Which biaxial strain in the (11-20) plane gives WMoN2 (P-3m1) a strain normal to the plane of 1.195 %, within 0.200 %? We answer this with SevenNet-0 calculations in SevenNet. Runs are available at -2, -1, +1 and +2 % and at no other setting, so the answer must be one of these.

The first run, at +2 %, gives −1.840 %.

The last value is too low, and a crystal that is stretched in a plane usually gets thinner across it. So we step to −1 %, where the calculation returns 1.113 %.

This is within the tolerance, so the search stops here.